InAs (zinc blende): vary biaxial strain in the (001) plane until the density is 5.75 g/cm³ (tolerance 0.01 g/cm³). Calculated with PBEsol using the unnamed plane-wave code. Runs are available only at -3, -2, -1 and 0 %.

Run 1, at 0 %: 5.59 g/cm³. Because stretching a crystal usually lowers its density, a value that is too low calls for a step toward -1 %. Run at -1 %: 5.64 g/cm³. From a linear fit to the last two runs, target near -3.2 %. Closest setting -3 % gives 5.75 g/cm³. That meets the tolerance. No further runs needed.